Using VASP 6.6.1 and r2SCAN, we search for the biaxial strain in the (0001) plane at which Lu2YSc3O9 (P3m1) reaches a strain normal to the plane of −3.327 % within 0.400 %. Calculations are available only at the following settings: -3, -1.5, +1.5 and +3 %.

The first run, at +1.5 %, gives −1.722 %. So far the result is too high. We know that a crystal that is stretched in a plane usually gets thinner across it. Following that, the next run uses +3 % and yields −3.449 %. With this result inside the tolerance, the search ends after two runs.